## Finding the pressure that gives NbIrRu2O8 (Imm2) a specified density

At which pressure does the density of NbIrRu2O8 (Imm2) come to 7.99 g/cm³, within 0.01 g/cm³? Calculations with r2SCAN+D3(BJ)-ATM, carried out in the unnamed plane-wave code, are used to answer this. Runs are possible at 0, 2.5, 5 and 10 GPa, and at no intermediate or other setting.

The search begins at 0 GPa, where the result is 7.86 g/cm³. With the value too low, the choice of the next setting follows from physics: pressure raises the density. The run at 2.5 GPa gives 7.93 g/cm³. A straight line through the last two runs reaches the target at about 4.6 GPa. The nearest available setting is 5 GPa, which gives 8.00 g/cm³. The target is thus met within the tolerance, and the search concludes after three runs.

The table below summarises every run described so far, arranged in the order of execution.

| pressure (GPa) | density (g/cm³) |
|---|---|
| 0 | 7.86 |
| 2.5 | 7.93 |
| 5 | 8.00 |